Question: at which biaxial strain in the (001) plane does the minimum direct gap of MgBe3Ge4P8 (C2) reach 0.669 eV, within 0.030 eV? Calculations with PBEsol in GPAW answer it. Runs are possible only at -2.25, -1.5, -0.75 and 0 %.

The first run, at 0 %, gives 0.984 eV. The first run uses the setting at one end of the range and gives a value that is too high. Only settings on one side remain, so -1.5 % comes next. It gives 0.759 eV. A linear estimate places the target at about -2.10 %. Since -2.25 % is the nearest available setting, the next run uses it and gives 0.601 eV. No setting reaches 0.669 eV within the tolerance. -2.25 % and -1.5 % are neighbours, and their results bracket the target, but neither lies within the tolerance. The closest is -2.25 %, with 0.601 eV. A straight line between the two results reaches 0.669 eV at about -1.93 %.